The pressure at which the lattice parameter c of Zn4Te2SeS (Amm2) reaches 11.256 Å within 0.020 Å is sought. It is determined by PET-OMat-S+D3(BJ) calculations with UPET. Results can be obtained at 0, 2, 4 and 6 GPa and at no intermediate or additional settings.

The first run, at 4 GPa, gives 11.314 Å.
It is known that pressure usually shortens the lattice parameters. With the current value too high, 6 GPa was therefore chosen next, and 11.207 Å was obtained.
No setting meets the target. The target of 11.256 Å lies between the results for the neighbouring settings 4 GPa and 6 GPa, but neither result is within the tolerance. The closest is 6 GPa, with 11.207 Å. A straight-line interpolation between the two reaches the target at about 5.1 GPa.